# Volume per atom of HfO2 (P4_2/nmc) as a function of strain along [001] under uniaxial stress, and where it meets the target

Using LDA in SIESTA 5.4.2, I looked for the strain along [001] under uniaxial stress that brings the volume per atom of HfO2 (P4_2/nmc) to 10.69 Å³, to within 0.02 Å³. Keep in mind that we can run it at 0, +1.5, +3 and +4.5 %, and at no other setting.

The first run was at 0 %, with a result of 10.57 Å³. The value so far is too low. Since stretching a crystal usually gives it more volume, the next setting belongs on the side that corrects this, so I tried +1.5 %, which gives 10.69 Å³. This result is close enough to 10.69 Å³, so no further runs are needed. The search took two runs in total.